InTe (single layer): vary share of Te replaced by S until the band gap is 1.672 eV (tolerance 0.010 eV). Calculated with PBEsol using VASP 6.6.1. Runs are available only at 0, 33.3, 50, 83.3 and 100 %.

Initial setting 100 %, result 1.954 eV.

Result of the first run is above the target. That run already sat at the limit of the range, so the search can only move one way. 83.3 % gives 1.870 eV.

A line through the last two results gives about 44 %. Nearest setting is 50 %, result 1.751 eV.

Estimate by straight line: 28 %. Next run at 33.3 %: 1.748 eV.

The last step helped but did not reach the target, so 0 % is next. It gives 1.668 eV.

The result is close enough to 1.672 eV. Search ends.